## BaSe (rock salt): reaching a target band gap by varying the thickness of a film with (001) faces

Which thickness of a film with (001) faces gives BaSe (rock salt) a band gap of 2.31 eV? A result within 0.01 eV counts as a hit. Runs are made with r2SCAN in GPAW 26.7.0. The runs are limited to 6.7, 10, 13.3 and 16.7 Å.

The first setting tried is 6.7 Å. It yields 2.53 eV.

The first run used the setting at one end of the range, and its result was too high. Only settings on one side of it are left. The next run uses 10 Å. It gives 2.35 eV.

We moved toward the target but did not reach it. We continue to 13.3 Å. This gives 2.30 eV.

The tolerance is met. The search took three runs in total.